# Matching a required mean nearest-neighbour distance within crystals of space group R-3m

This section searches 15 crystals of space group R-3m for a mean nearest-neighbour distance of 2.8664 Å ± 0.0400 Å. Calculations use AM05 in Quantum ESPRESSO, one candidate at a time. The following table lists the known mean atomic mass of each candidate.

```json
[
  {"candidate": "AlCuO2", "mean atomic mass (u)": 31},
  {"candidate": "NiPt", "mean atomic mass (u)": 127},
  {"candidate": "Au", "mean atomic mass (u)": 197},
  {"candidate": "SnPbSe2", "mean atomic mass (u)": 121},
  {"candidate": "AuPt", "mean atomic mass (u)": 196},
  {"candidate": "PbSnS2", "mean atomic mass (u)": 98},
  {"candidate": "ScNbC2", "mean atomic mass (u)": 40},
  {"candidate": "FePt", "mean atomic mass (u)": 125},
  {"candidate": "AgPt", "mean atomic mass (u)": 151},
  {"candidate": "Al3Rh", "mean atomic mass (u)": 46},
  {"candidate": "LiCoO2", "mean atomic mass (u)": 24},
  {"candidate": "CuPt", "mean atomic mass (u)": 129},
  {"candidate": "Bi", "mean atomic mass (u)": 209},
  {"candidate": "NbVC2", "mean atomic mass (u)": 42},
  {"candidate": "LiN3", "mean atomic mass (u)": 12}
]
```

For crystals of space group R-3m, earlier results indicate that the mean nearest-neighbour distance is mostly larger where the mean atomic mass is higher. Candidates are selected accordingly. SnPbSe2 is calculated first. Result: 3.0032 Å. The value is too high. PbSnS2, whose mean atomic mass is lower at 98 u, is calculated next and gives 2.9007 Å. The result matches 2.8664 Å, so this crystal is the one sought. The search ends after two runs.